To determine the strain along [001] under uniaxial stress at which ZrHfO4 (Cmmm) attains a static permittivity of 29.45, within 0.20, a series of PBEsol calculations was carried out in VASP 6.6.1. Only the settings -1.6, -0.8, 0, +0.8 and +1.6 % can be examined, as the runs are restricted to these values.

At 0 %, the initial run yields 30.31.

The result lies above the target. To find out which way to go, a further run at -0.8 % was performed, which gives 29.53.

That result falls within the tolerance, which brought the search to an end.